## Target Young's modulus: candidates among crystals that contain magnesium

Among 14 crystals that contain magnesium, we look for a Young's modulus of 115.20 GPa within 6.00 GPa, calculating one candidate after another with PBEsol in VASP 6.6.1. Earlier calculations give the formation energy of each candidate:

```
candidate    structure  formation energy (eV/atom)
MgZnO2            Pmm2                       -2.08
MgScGaO4          Imma                       -2.78
SrMg2AsP          P3m1                       -0.96
Mg3CdTe2Se2       Pmmm                       -0.81
Mg4SiPbO8        F-43m                       -2.40
SrMg2Bi2         P-3m1                       -0.62
MgHgTe2         P6_3mc                       -0.47
MgNi2Te3        P6_322                       -0.25
Mg6WSO12           R-3                       -2.37
Mg3Hg2Te5        I-4m2                       -0.54
Mg2Zn2CdTe5      I-4m2                       -0.55
MgZn2Au3         P-3m1                       -0.36
Mg3PbSe4         P-43m                       -0.94
Mg3ZnF8           Immm                       -3.25
```

The choice is guided by earlier results for crystals that contain magnesium: where the formation energy is higher, the Young's modulus is mostly lower.

The first candidate is SrMg2AsP, and its Young's modulus comes out as 96.13 GPa. The value is short of the target, so we pick MgZnO2, whose formation energy is lower at -2.08 eV/atom. The calculation gives 114.98 GPa. This is within the tolerance, so this crystal is the one sought.